Searching films with (111) faces that contain silver for a given density of states near the Fermi level

Let's find a crystal among 11 films with (111) faces that contain silver whose density of states near the Fermi level is 0.316 states/eV per atom, within 0.020 states/eV per atom. We run VASP 6.6.1 with PBE on one candidate at a time. The table below lists the mean nearest-neighbour distance for each candidate, taken from earlier calculations.

| candidate | crystal structure | film | mean nearest-neighbour distance (Å) |
|---|---|---|---|
| Fe4Ag(111) | – | 8 Å, Ag at the surface | 2.45 |
| Cd2AgAu(111) | – | 7 Å, Cd at the surface | 2.93 |
| Li3In2Ag3(111) | – | 10 Å, Li at the surface | 2.86 |
| Nb2Zn3Ag3(111) | – | 9 Å, Ag at the surface | 2.72 |
| AlAg(111) | – | 10 Å, Al at the surface | 2.85 |
| In2Cd3Ag3(111) | – | 10 Å, Cd at the surface | 2.99 |
| InAg3(111) | Cu3Au type | 9.8 Å | 2.97 |
| AgAuBi(111) | – | 8 Å, Ag at the surface | 2.92 |
| Ag3Au(111) | – | 7 Å, Ag at the surface | 2.92 |
| Mg2AgAu(111) | – | 7 Å, Mg at the surface | 2.92 |
| Ag(111) | fcc | 7.2 Å | 2.91 |

We can use a trend from earlier results: among films with (111) faces that contain silver, when the mean nearest-neighbour distance goes up, the density of states near the Fermi level mostly goes down. So when the density of states near the Fermi level should be lower, we pick a candidate whose mean nearest-neighbour distance is larger.

Starting with In2Cd3Ag3(111), the density of states near the Fermi level is 0.266 states/eV per atom.

This is below the target. The next crystal is Cd2AgAu(111), whose mean nearest-neighbour distance of 2.93 Å is smaller. It gives 0.323 states/eV per atom.

This is the crystal we were looking for, so the search ends here.